# Formation energy of YCd4SbO4 (P4/mmm) as a function of share of O replaced by S

The task is to find the share of O replaced by S at which the formation energy of YCd4SbO4 (P4/mmm) reaches -0.62 eV/atom, within 0.04 eV/atom. MACE-MPA-0 calculations in MACE provide the answer. The setup permits calculations at 0, 25, 50, 75 and 100 % and at no other settings.

At 0 %, the first run yields -1.33 eV/atom. The search opens at the extreme end of the range, and the result there is too low. That leaves settings on one side only. We run 50 % next and obtain -0.85 eV/atom. The straight line through the two latest runs hits the target at about 74 %. We take 75 %, the nearest setting, and obtain -0.77 eV/atom. The last step goes the right way but not far enough, so the next run moves on to 100 %. It gives -0.63 eV/atom. The result lies within the tolerance, which ends the search after four runs.

The following table collects all runs from this study in the order they were carried out.

\begin{tabular}{lr}
\hline
share replaced (\%) & formation energy (eV/atom) \\
\hline
0 & -1.33 \\
50 & -0.85 \\
75 & -0.77 \\
100 & -0.63 \\
\hline
\end{tabular}